Task: find which of 17 crystals of space group F-43m that contain sulfur has a lattice parameter a of 10.83 Å, within 0.10 Å. The lattice parameter a is calculated for one candidate at a time, with SevenNet-0 in SevenNet.

Candidates and their known mean atomic mass:

```json
[
  {"candidate": "Cr4AlCuS8", "mean atomic mass (u)": 39.6},
  {"candidate": "MnCr4FeS8", "mean atomic mass (u)": 41.1},
  {"candidate": "ZnSO4", "mean atomic mass (u)": 26.9},
  {"candidate": "ReTeS", "mean atomic mass (u)": 115.3},
  {"candidate": "CaSO4", "mean atomic mass (u)": 22.7},
  {"candidate": "NbTeS", "mean atomic mass (u)": 84.2},
  {"candidate": "MoTeS", "mean atomic mass (u)": 85.2},
  {"candidate": "HgSO4", "mean atomic mass (u)": 49.4},
  {"candidate": "CuSO4", "mean atomic mass (u)": 26.6},
  {"candidate": "Cd2SeS", "mean atomic mass (u)": 84.0},
  {"candidate": "MgZnIn4S8", "mean atomic mass (u)": 57.5},
  {"candidate": "V4FeS8", "mean atomic mass (u)": 39.7},
  {"candidate": "V4AlS8", "mean atomic mass (u)": 37.5},
  {"candidate": "GaMo4S8", "mean atomic mass (u)": 54.6},
  {"candidate": "K2ZrZnS4", "mean atomic mass (u)": 45.4},
  {"candidate": "In5AgS8", "mean atomic mass (u)": 67.0},
  {"candidate": "TaTeS", "mean atomic mass (u)": 113.5}
]
```

For crystals of space group F-43m that contain sulfur, earlier results show a trend: those with a higher mean atomic mass mostly have a larger lattice parameter a. The search uses this. We start with In5AgS8. Result: 10.99 Å. Too high. We choose MgZnIn4S8, with a lower mean atomic mass of 57.5 u. It gives 10.81 Å. This crystal fits the target 10.83 Å. The search ends here, after two runs.